## Matching a wanted defect formation energy among aluminium vacancies

Can one of 12 aluminium vacancies reach a defect formation energy of 4.46 eV? A match within 0.30 eV counts. We test candidates one after another with PBE, run in VASP. Earlier calculations supply one number per candidate: its outward shift of the neighbours. The table gives these numbers.

| candidate | crystal structure | defect | mean outward shift of neighbours (Å) |
|---|---|---|---|
| ScAlGa2O6 | R3 | Al vacancy, cell of 39 atoms | 0.23 |
| AlGaInN3 | P3m1 | Al vacancy (site 2 of 2), cell of 35 atoms | 0.42 |
| GaAlAs2 | Cm | Al vacancy (site 2 of 3), cell of 23 atoms | -0.11 |
| Al3InN4 | Pm-3m | Al vacancy, cell of 31 atoms | 0.19 |
| AlSb | wurtzite | Al vacancy, +1% biaxial strain in the (0001) plane, cell of 35 atoms | -0.15 |
| Al8AsP7 | R3m | Al vacancy (site 5 of 8), cell of 47 atoms | -0.01 |
| Al5InN6 | Cm | Al vacancy (site 5 of 5), cell of 35 atoms | 0.28 |
| AlAs | zinc blende | Al vacancy, cell of 53 atoms | -0.08 |
| Al3As2P | Imm2 | Al vacancy (next to 3 As and 1 P), cell of 29 atoms | -0.13 |
| AlGaO3 | R32 | Al vacancy, cell of 39 atoms | 0.19 |
| TiAl3Ni2 | P-3m1 | Al vacancy (next to 6 Al and 6 Ni), cell of 23 atoms | -0.01 |
| AlGa2P3 | P3m1 | Al vacancy, cell of 23 atoms | -0.02 |

Among aluminium vacancies, a larger outward shift of the neighbours mostly goes with a higher defect formation energy, according to earlier results. The search uses this to pick the next candidate.

The search begins with the Al vacancy in Al5InN6. The calculation gives 8.81 eV. That is too high. So the next crystal should have a smaller outward shift of the neighbours. We pick the Al vacancy in Al8AsP7, with -0.01 Å. It gives 5.13 eV. Draw a straight line through the last two points. It reaches the target at an outward shift of the neighbours of roughly -0.06 Å. The Al vacancy in AlAs, at -0.08 Å, is the closest match left. It gives 2.86 eV. Fitting a straight line to the last two results gives an outward shift of the neighbours of about -0.03 Å. So the Al vacancy in AlGa2P3 is next, at -0.02 Å. Its result is 4.64 eV. That matches the target of 4.46 eV. The search ends here, after four runs.